The target is a minimum direct gap of 3.39 eV, within 0.20 eV, among 12 crystals of space group C2/c. Calculations with HSE06@PBE in GPAW were done for one candidate at a time. Before these calculations, the structures were relaxed using a different method, PBEsol. The following table lists the known mean atomic mass of each candidate.

| candidate | mean atomic mass (u) |
|---|---|
| Cd2As3I | 96.1 |
| Au2GeO2 | 99.7 |
| CaC2 | 21.4 |
| PbSeO4 | 58.4 |
| CsLuC2O6 | 42.8 |
| SbO2 | 51.3 |
| LiTaGeO5 | 42.6 |
| HfMo2O8 | 45.3 |
| Pb2TeSe5 | 117.1 |
| HfSiO4 | 45.1 |
| Sn2TeO5 | 55.6 |
| Mg2Te3O8 | 43.0 |

Earlier results for crystals of space group C2/c show that those with a higher mean atomic mass mostly have a smaller minimum direct gap, and this was used to guide the choice of candidates. The calculation for Sn2TeO5, the first candidate, gives 2.23 eV. The value is below the target, so the next candidate has a lower mean atomic mass. This is CsLuC2O6 (42.8 u), which gives 6.79 eV. Based on a straight line through the last two results, the mean atomic mass needed is about 52.3 u. The closest remaining candidate is SbO2 (51.3 u), giving 3.35 eV. This is close enough to 3.39 eV to meet the tolerance, so this crystal is the one that was wanted.